MgFeF4 (Cmmm): finding the strain along [001] under uniaxial stress that gives a wanted minimum optical phonon frequency

At what strain along [001] under uniaxial stress does the minimum optical phonon frequency of MgFeF4 (Cmmm) reach 38.91 cm⁻¹, within 1.00 cm⁻¹? Calculations with PET-OMat-S in UPET were used to find out. Calculations are available only at the following settings: -2.25, -1.5, -0.75 and 0 %.

Starting from 0 %, the first result is 63.60 cm⁻¹. The first run sat at one end of the available settings and its value came out too high. That leaves only the settings on one side, so the next run uses -1.5 %, which gives 50.43 cm⁻¹. A straight-line estimate through the last two runs lands at about -2.81 %. Since -2.25 % is the nearest available setting, that was run next, giving 38.93 cm⁻¹. That meets the target within the tolerance, which ends the search after three runs.